It is asked at which biaxial strain in the (100) plane the volume per atom of Cu3Ag3Sn2 (Pmm2) reaches 15.78 Å³, within 0.02 Å³. The question is answered by calculations with LDA in VASP 6.6.1. The settings open to calculation are restricted to -1.5, -0.75, 0, +0.75 and +1.5 %.

A first calculation is made at 0 %, giving 15.61 Å³. The value obtained so far is too low. Since stretching a crystal usually gives it more volume, the next run is made at +1.5 %, which gives 15.77 Å³. This is within the tolerance, and the search ends.